Calculations with PBE, run in Quantum ESPRESSO, can tell us at which biaxial strain in the (001) plane the maximum atomic spin moment of MnPt3O8 (C2/m) comes to 2.45 μB, within a tolerance of 0.01 μB. It helps to keep in mind that the calculations cover just -1.5, -0.75, 0, +0.75 and +1.5 %, and nothing beyond these settings.

The first run, at 0 %, gives 2.43 μB. That is too low, and a single run does not show which way to move, so a second run is made at -1.5 %. It gives 2.39 μB. Following a straight line through the latest two runs leads to roughly +0.75 %. At +0.75 %, the closest setting, the value is 2.46 μB. This is close enough to the target of 2.45 μB, so the search stops after three runs.

Taken together, the runs described above look like this, listed in the order they were performed.

| strain (%) | max. spin moment of an atom (μB) |
|---|---|
| 0 | 2.43 |
| -1.5 | 2.39 |
| 0.75 | 2.46 |